Among 16 crystals that contain aluminium, a crystal is sought whose formation energy is -0.6546 eV/atom ± 0.0500 eV/atom. Candidates are calculated one by one with PBEsol in Quantum ESPRESSO. Values of mean nearest-neighbour distance for the candidates, from earlier calculations:

```
candidate,structure,mean nearest-neighbour distance (Å)
TaAl2W5,P-4m2,2.561
Zr6AlSb,C2/m,2.999
Al2Ni9Ge,P-3m1,2.475
Ga3AlN4,Pm,1.923
Al5CoRh4,P4/m,2.522
Al3Rh,R-3m,2.600
Sc2AlGaN4,P3m1,1.975
AlPd2Si2,P-3m1,2.442
Al3P2N,Pm,2.092
TiAl2Mo,Pmmm,2.699
KAlAgF5,Pmmm,2.038
AlGaInN3,Imm2,1.964
Sc2Al2GaSb5,Imm2,2.689
AlW,Cmmm,2.685
YAl2Si2,P-3m1,2.579
Al2CoRu,P4/mmm,2.520
```

For crystals that contain aluminium, earlier results indicate that the formation energy is mostly higher where the mean nearest-neighbour distance is larger. The search uses this as a guide.

Run 1: Al3Rh, -0.4074 eV/atom. Since the value lies above the target, Al2Ni9Ge is chosen for its smaller mean nearest-neighbour distance of 2.475 Å. It yields -0.3951 eV/atom. The result for Al2Ni9Ge runs counter to the expected trend and moves away from the target, which shows that more than the mean nearest-neighbour distance is involved. Further candidates are calculated. Since the value lies above the target, AlPd2Si2 is chosen for its smaller mean nearest-neighbour distance of 2.442 Å. It yields -0.4098 eV/atom. The value is above the target, which calls for a smaller mean nearest-neighbour distance. Al3P2N, at 2.092 Å, gives -0.6892 eV/atom. With this result the crystal matches the target of -0.6546 eV/atom within the tolerance, and the search stops.